At which pressure does the minimum direct gap of SrAgOF (P4/nmm) reach 0.576 eV, within 0.007 eV? revPBE calculations in FLEUR MaX-R8.1 answer this. Geometries come from an earlier relaxation with PBE. Only 0, 2, 4 and 8 GPa are available as settings for the runs.

The first run, at 0 GPa, gives 0.430 eV. With the starting setting at one end of the range giving too low a value, all remaining candidates lie on one side. Running 4 GPa gives 0.507 eV. The linear estimate from the last two runs is about 7.6 GPa, so the next run is at 8 GPa, the closest available setting: 0.575 eV. The result is close enough to 0.576 eV, and the search ends here.